# The thickness of a film with (110) faces at which GaAs (zinc blende) reaches a given ionisation energy

Target: an ionisation energy of 5.25 eV for GaAs (zinc blende), within 0.02 eV. Variable: thickness of a film with (110) faces. Method: PBEsol in GPAW 26.7.0. Only the following settings are available: 4, 6, 8 and 10.1 Å.

The first run is at 6 Å. It gives 5.03 eV. Too low. A single run cannot tell which way to go. The next run is at 8 Å: 4.99 eV. The last change made things worse. Going the other way, the run at 4 Å gives 5.26 eV. This lies within the tolerance. The search ends.